## Search among crystals of three elements for a given effective hole mass

Among 15 crystals of three elements, one with an effective hole mass of 1.20 mₑ (within 0.10 mₑ) is sought. Candidates are calculated one after the other with PBE in the unnamed plane-wave code. For each candidate, band gap is already known from earlier calculations and is listed here:

```
candidate  structure  band gap (eV)
V2Ag4O7        P-3m1            0.6
PbBrCl          Cmmm            2.7
MgWO4       I4_1/amd            4.5
InCu7O4         C2/m            0.5
HfSiC2        P6_3mc            1.0
Ga6PN5          P31m            1.2
ZrTiO4        P4/mmm            1.4
Ca3Zn2O5        R-3m            2.8
Ag8SO3         F-43m            0.3
Zn3CdO4        P-43m            0.3
MgSiO3          C2/m            4.5
Zr3TiSe8        Amm2            0.5
B6P5N           P31m            0.9
La4Se3N2        Pnnm            1.1
Mg3ZnSe4       P-43m            2.1
```

Among crystals of three elements, band gap and effective hole mass mostly rise together according to earlier results. This trend was used to pick the next candidate.

The search begins with Ag8SO3. Its effective hole mass comes out as 0.57 mₑ. This is too low, so a crystal with a larger band gap is taken next: Ga6PN5, with a band gap of 1.2 eV. It gives 0.37 mₑ. For Ga6PN5, the result went the wrong way despite its band gap. Other factors besides band gap clearly play a part, so further candidates are calculated. To bring the result up, PbBrCl was tried, having a larger band gap of 2.7 eV. It gives 1.13 mₑ. With the target of 1.20 mₑ matched within tolerance, the search ends at this crystal after three runs.